### Which of the crystals that contain platinum has the wanted mean nearest-neighbour distance

Which of 9 crystals that contain platinum has a mean nearest-neighbour distance of 2.365 Å, to within 0.020 Å? The mean nearest-neighbour distance is calculated with optB88-vdW in SIESTA 5.4.2, one candidate at a time. Below are the candidates and their already known mean atomic mass.

```
candidate   structure  mean atomic mass (u)
PtSe2       CdI2 type                   118
BePt2Ge       Heusler                   118
PtReSe4          P2/m                   116
PtS          P4_2/mmc                   114
Pt3Pb      Cu3Au type                   198
Ag2Pt       CdI2 type                   137
NiPtGe2        Pmn2_1                   100
La2Ag3Pt3        Amm2                   148
NiPtSi2        Pmn2_1                    77
```

For crystals that contain platinum, earlier results link a higher mean atomic mass with a larger mean nearest-neighbour distance in most cases. That trend steers the choice of candidate.

The first candidate is Ag2Pt, with a mean nearest-neighbour distance of 2.852 Å. Since the value is too high, NiPtSi2 is chosen for its lower mean atomic mass of 77 u. Its result is 2.379 Å. This is the crystal in question, and the search ends.